Looking for the pressure that gives Ga2TeS (P4/mmm) a volume per atom of 21.688 Å³ (within 0.060 Å³). Using PBEsol in SIESTA 5.4.2. We can compute at 0, 1, 2 and 4 GPa and at no other settings.

Started at 4 GPa. Result: 20.513 Å³. So far the value is too low. We know that pressure lowers the volume per atom. That points to 1 GPa, which gives 21.336 Å³.

By a straight line through the last two points, the target lies at about -0.3 GPa. The run at 0 GPa, the closest setting available, gives 21.678 Å³. That is within the tolerance. We stop here.

Here are the runs in the order they were done.

\begin{tabular}{lr}
\hline
pressure (GPa) & volume per atom (Å³) \\
\hline
4 & 20.513 \\
1 & 21.336 \\
0 & 21.678 \\
\hline
\end{tabular}